A search among films with (10-11) faces for a target density of states near the Fermi level

Calculations with r2SCAN in the unnamed plane-wave code are used to find, among 12 films with (10-11) faces, a crystal with a density of states near the Fermi level of 0.450 states/eV per atom, within 0.040 states/eV per atom. The candidates are treated one at a time.

The following table lists the mean nearest-neighbour distance of the candidates, taken from earlier calculations.

| candidate | crystal structure | film | mean nearest-neighbour distance (Å) |
|---|---|---|---|
| MgB2(10-11) | P6/mmm | 6.3 Å | 1.9089 |
| Sb3Te2(10-11) | R-3m | 10.9 Å | 2.8863 |
| Mo2O3(10-11) | – | 10 Å, O at the surface | 1.9909 |
| ThCu2(10-11) | P6/mmm | 10.1 Å | 2.6258 |
| PtAs2(10-11) | P-3m1 | 15.7 Å | 2.4775 |
| FeSn(10-11) | P6/mmm | 8.4 Å | 2.5916 |
| TiB2(10-11) | P6/mmm | 6.1 Å | 1.9048 |
| Zr(10-11) | – | 10 Å, Zr at the surface | 3.0876 |
| VB2(10-11) | P6/mmm | 3.9 Å | 1.8480 |
| Ti(10-11) | P6/mmm | 11.4 Å | 2.6589 |
| Ta18Al19Si2(10-11) | – | 13 Å, Si at the surface | 2.6239 |
| Ag2Pd7(10-11) | P-31m | 10.6 Å | 2.7141 |

The choice of candidates draws on earlier results for films with (10-11) faces, which indicate that a larger mean nearest-neighbour distance mostly goes together with a higher density of states near the Fermi level.

As the first candidate, MgB2(10-11) is calculated, yielding a density of states near the Fermi level of 0.352 states/eV per atom.

This value is too low, so a crystal with a larger mean nearest-neighbour distance is considered next: Mo2O3(10-11), whose mean nearest-neighbour distance is 1.9909 Å. It gives 0.322 states/eV per atom.

This departs from the rule of thumb: the result for Mo2O3(10-11) lies further from the target, so factors other than the mean nearest-neighbour distance must also play a part. To raise the result, a candidate with a larger mean nearest-neighbour distance is selected, namely PtAs2(10-11) (2.4775 Å). It yields 0.433 states/eV per atom.

With this result, the crystal sought has been found, the target of 0.450 states/eV per atom having been met after three runs.